The question was at which pressure the density of Mo2P3F3 (Cmmm) reaches 3.64 g/cm³, within 0.01 g/cm³. We answered it with PBE calculations in the unnamed code. The possible settings were 0, 1.5, 3 and 6 GPa, and runs were restricted to these.

At 3 GPa, the first calculation gave 3.54 g/cm³.

Because pressure raises the density and the last result was too low, the next setting followed directly: 6 GPa. Its run gave 3.63 g/cm³. This was close enough to 3.64 g/cm³, which ended the search after two runs.